Sought is the thickness of a film with (11-20) faces at which AlAs (wurtzite) has an ionisation energy of 5.74 eV, within 0.02 eV. Calculations with PBEsol in GPAW are used. Calculations can be carried out only at 4, 8, 12 and 16 Å.

The calculation at 8 Å yields 5.54 eV. Since the result is too low and one run does not show the direction, 4 Å is tried next. The result is 5.75 eV. With this, 5.74 eV is matched within the tolerance after two runs, and the search is closed.